**Finding the biaxial strain in the (001) plane that gives VRh2Sn (I4/mmm) a chosen maximum atomic spin moment**

The question here is which biaxial strain in the (001) plane brings the maximum atomic spin moment of VRh2Sn (I4/mmm) to 1.672 μB, with a tolerance of 0.005 μB. The runs were done with SCAN in VASP 6.6.1. The set of possible settings is limited to -0.5, 0, +0.5 and +1 %.

Starting at 0 %, we get 1.608 μB.
Too low so far, and with one point the direction is unknown. The run at −0.5 % gives 1.566 μB.
That moved away from the target. We go to the other side instead, to +0.5 %, and get 1.643 μB.
A straight line through the two latest results hits the target at about +0.88 %. The closest setting is +1 %, with a result of 1.672 μB.
That is within the tolerance, which ends the search after four runs.

Here is the full list of runs, kept in the order in which they were made.

\begin{tabular}{lr}
\hline
strain (\%) & max. spin moment of an atom (μB) \\
\hline
0 & 1.608 \\
-0.5 & 1.566 \\
0.5 & 1.643 \\
1 & 1.672 \\
\hline
\end{tabular}